Finding the share of Pt replaced by Ir for a set volume per atom in Pt (fcc)

Here, PBE calculations in VASP 6.6.1 locate the share of Pt replaced by Ir that gives Pt (fcc) a volume per atom of 14.8 Å³ to within 0.1 Å³. Only the settings 0, 25, 50, 75 and 100 % are available for this search.

A first run at 25 % returns 15.3 Å³. The result lies above the target. A second run at 50 % shows the direction and gives 15.1 Å³. The last step moved the right way but not far enough, so the next run goes further, to 75 %. It gives 14.8 Å³. With this result inside the tolerance, the search concludes after three runs.